Calculations with r2SCAN+D4 in the unnamed code are used to locate the pressure at which the lattice parameter c of C5F4 (P2_1/c) equals 8.31 Å to within 0.02 Å. Runs are available only at 0, 0.5, 1 and 1.5 GPa.

We begin at 1 GPa and obtain 8.41 Å.

Because pressure usually shortens the lattice parameters, a value that is too high calls for a move toward 1.5 GPa. That run gives 8.31 Å. The search is complete after two runs, since this value is within the tolerance.